Search over biaxial strain in the (001) plane for a wanted minimum direct gap of AlBN2 (P-4m2)

Sought: the biaxial strain in the (001) plane at which AlBN2 (P-4m2) has a minimum direct gap of 4.619 eV, within 0.008 eV. Calculations with G0W0@PBEsol in VASP. Structures were relaxed beforehand with PBEsol. Only the settings -1.5, -1, -0.5 and 0 % are available for runs.

At 0 % the value is 4.526 eV. Since the first run, at an extreme setting, fell short, the remaining candidates all lie on one side. −0.5 % gives 4.565 eV.

A straight line through the last two results points to about −1.19 %. The nearest setting, −1 %, gives 4.604 eV. Right direction, not far enough. Next −1.5 %: 4.645 eV. The available settings cannot reach 4.619 eV within tolerance. It falls between the results for the neighbours −1.5 % and −1 %, of which −1 % is nearer at 4.604 eV. Linear interpolation suggests a setting of about −1.18 %.

The runs described above, in order:

```
strain (%)  minimum direct gap (eV)
0                             4.526
−0.5                          4.565
−1                            4.604
−1.5                          4.645
```